This search looks for the share of Zn replaced by Cd at which the volume per atom of MgZnTe2 (P3m1) equals 32.2 Å³, with a tolerance of 0.2 Å³. The calculations are done with r2SCAN in GPAW 26.7.0. Runs can be performed at 0, 33.3, 66.7 and 100 % and at no other settings.

Starting at 100 %, the calculation returns 34.4 Å³. A value too high at the extreme setting leaves settings on one side only. Of these, 33.3 % comes next. Its result is 32.1 Å³. With the target at 32.2 Å³, the result falls within the tolerance. The search therefore stops.